We search among 10 crystals that contain strontium for one whose Debye temperature equals 284.5 K to within 9.0 K. Each candidate is calculated in turn, using PET-MAD-S 1.6 in UPET.

The following table gives the known mean atomic mass of each candidate.

\begin{tabular}{lrr}
\hline
candidate & structure & mean atomic mass (u) \\
\hline
SrCaMg4 & P6\_3mc & 37.49 \\
SrLaAuSi3 & Amm2 & 84.63 \\
SrCaAsBr & P4/mmm & 70.63 \\
Ba2SrSO6 & Fm-3m & 49.03 \\
Sr2AlInSn2 & P6\_3mc & 92.41 \\
SrLa & WC type & 113.27 \\
Sr2LiPt & R3m & 94.32 \\
SrPbF4 & R-3m & 61.80 \\
SrLiN & P4\_2/mmc & 36.19 \\
SrCa3Zn2As4 & Amm2 & 63.83 \\
\hline
\end{tabular}

For crystals that contain strontium, earlier results suggest that the mean atomic mass and the Debye temperature tend to move in opposite directions: a higher mean atomic mass mostly comes with a lower Debye temperature. This guides the choice of candidates.

The first candidate is Sr2AlInSn2, and its Debye temperature comes out as 233.2 K. That result is too low, so a crystal with a lower mean atomic mass comes next: SrLaAuSi3, whose mean atomic mass is 84.63 u. It gives 291.8 K. With that, the search is over, since this crystal matches the target within the tolerance after two runs.